At which biaxial strain in the (0001) plane does LiAuF6 (R-3) attain a density of 5.153 g/cm³, within 0.010 g/cm³? The question was addressed by a series of PBEsol calculations in the unnamed code. No settings other than -1.6, -0.8, 0, +0.8 and +1.6 % are accessible in the calculations.

The first run, at 0 %, gave 5.211 g/cm³. Because stretching a crystal usually lowers its density, a result that is too high indicates on which side the next setting lies. +1.6 % was therefore run, giving 5.104 g/cm³. A linear estimate from the last two results places the target near +0.87 %. The closest available setting is +0.8 %, which gave 5.157 g/cm³. This is within the tolerance of the target, and the search was ended after three runs.